What biaxial strain in the (001) plane brings the density of states near the Fermi level of VWC2 (Pmm2) to 0.675 states/eV per atom, within 0.007 states/eV per atom? This was settled by calculations with optB88-vdW, using CP2K 2026.2. The answer has to be looked for among -4.5, -3, -1.5 and 0 %, since runs are possible at these settings only.

A first run was made at 0 % and gave 0.761 states/eV per atom. Since the first run already used an extreme setting and its value came out too high, the search could only continue in one direction. The next run was made at -3 %, which gave 0.671 states/eV per atom. At -3 %, the value of 0.671 states/eV per atom meets the target. The search took two runs.